The thickness of a film with (010) faces that gives Hg2SeS (Cm) a chosen minimum direct gap

Task: find the thickness of a film with (010) faces at which the minimum direct gap of Hg2SeS (Cm) reaches 1.2 eV, within 0.1 eV. Calculations with PBEsol in GPAW 26.7.0 answer this. The available settings are 4.3, 6.4, 8.5 and 10.6 Å, and nothing in between can be run.

At 4.3 Å, the first result is 1.5 eV. Already at an end of the range, the first run gave a value that is too high. That leaves settings on one side only. Next is 8.5 Å, which gives 0.9 eV. Between 4.3 Å and 8.5 Å the value crosses the target. A run at 6.4 Å, which lies between, gives 1.2 eV. This lies within the tolerance. Done in three runs.